For B2SbP (R3m), a minimum direct gap of 1.40 eV is wanted, within 0.02 eV. The biaxial strain in the (0001) plane that gives it is found from rev-vdW-DF2 calculations in CP2K. The runs are limited to 0, +1, +2 and +3 %.

A first run at +3 % gives 0.94 eV. Too low a value was returned by the first run. That run had been made at an extreme setting. For this reason the remaining candidates all lie on one side, and +2 % is taken next. The result is 1.09 eV.

The last two runs are joined by a straight line. It meets the target at about -0.1 %. At 0 %, the nearest setting, 1.39 eV is found. With this, the tolerance is met after three runs. No further runs are made.

The following table shows all runs described so far. Earlier runs are placed first.

| strain (%) | minimum direct gap (eV) |
|---|---|
| 3 | 0.94 |
| 2 | 1.09 |
| 0 | 1.39 |